This page tracks a search for the biaxial strain in the (010) plane that brings the density of Si3GeO8 (Immm) to 4.720 g/cm³ within 0.020 g/cm³, with each run done in the unnamed code at the r2SCAN level. The calculations can only be carried out at -1.5, 0, +1.5 and +3 %, so the answer has to come from among these settings.

A first run at 0 % comes out at 4.830 g/cm³.

Our current value is too high. Physics points the way here: stretching a crystal usually lowers its density. Following that, we moved to +1.5 % and obtained 4.712 g/cm³.

With that, the result sits within the tolerance of the target, and the search closes after two runs.